A crystal with a Debye temperature of 286.70 K, within a tolerance of 20.00 K, is sought among 12 crystals of three elements. Calculations are performed one crystal at a time, with PET-OMat-S in UPET 0.3.1.

The volume per atom of each candidate is known from earlier calculations and is listed below.

| candidate | structure | volume per atom (Å³) |
|---|---|---|
| VW2Si6 | C2/m | 13.4 |
| Mg3CdO4 | P3m1 | 13.4 |
| CoCuAg | Imm2 | 13.6 |
| Al4NiAg3 | R3 | 15.7 |
| Fe2CoPd | R-3m | 12.6 |
| Mn3CdTe4 | P-43m | 33.2 |
| HfCrN2 | Pmm2 | 10.0 |
| CrGaP | P-62m | 13.2 |
| Ta2MoC3 | C2/m | 11.0 |
| Ta2NbC3 | Immm | 11.3 |
| LiCu2H6 | P321 | 7.1 |
| Lu2Pd2Si | P4/mbm | 19.6 |

For crystals of three elements, earlier results indicate that the Debye temperature is mostly lower where the volume per atom is larger. The candidates are chosen on this basis.

1. Starting with Mn3CdTe4, a value of 164.68 K was obtained.
2. As the last result is too low, Lu2Pd2Si, with a smaller volume per atom (19.6 Å³), was calculated next and gave 221.30 K.
3. Being below the target, the result points to a smaller volume per atom. For Al4NiAg3 (volume per atom 15.7 Å³), the calculation gave 181.05 K.
4. Against the expected trend, Al4NiAg3 moved the value further from the target. Factors other than the volume per atom therefore play a part, and the search goes on. To bring the value up, the next pick had a smaller volume per atom. It was Ta2NbC3, whose volume per atom was 11.3 Å³, and the result was 560.85 K.
5. A linear estimate from the last two points places the target near a volume per atom of 14.5 Å³. The closest remaining candidate is CoCuAg, at 13.6 Å³, which yielded 281.76 K.

With this result inside the tolerance, the search among the crystals was concluded after five runs.